This memo tracks a search over 9 crystals of space group P3m1. Target shear modulus: 36 GPa, within 3 GPa. Runs use PET-OMat-S in UPET 0.3.1, one crystal at a time.

The candidates and their volume per atom, as found in earlier calculations, are as follows.

```
candidate   volume per atom (Å³)
InBP2                       18.1
Zn3Hg5SeS7                  24.8
V3Ga2WC2                    12.4
Ni2CuIr3                    13.2
AlIn2Sb2N                   26.7
Co7Pd3                      12.4
AlGa2In3P6                  23.6
AgPd2Sn2                    20.1
MnNiTeSe                    18.8
```

Earlier results on crystals of space group P3m1 are used here. In that group, the shear modulus is mostly lower where the volume per atom is larger. Start: V3Ga2WC2, with a shear modulus of 116 GPa. Above target. Next candidate: AlGa2In3P6, whose volume per atom is larger at 23.6 Å³. Result: 37 GPa. The target was 36 GPa. This crystal meets it, so the search stops.